**Looking for the biaxial strain in the (010) plane that gives Cd3Ni3Te4 (Pm) the wanted mean nearest-neighbour distance**

This search looks for the biaxial strain in the (010) plane that brings the mean nearest-neighbour distance of Cd3Ni3Te4 (Pm) to 2.565 Å (tolerance 0.001 Å). Calculations use PBEsol in the unnamed plane-wave code. The available settings are limited to -2.4, -1.6, -0.8 and 0 %, and the answer must be sought among these.

At 0 % the first run comes out at 2.575 Å. -0.8 % is the next setting to try, since the current value is too high and stretching a crystal usually moves its atoms apart. It comes out at 2.572 Å. A straight line through the last two runs hits the target at about -2.67 %. The nearest available setting is -2.4 %, which gives 2.565 Å. This falls within the tolerance of the target, and the search ends after three runs.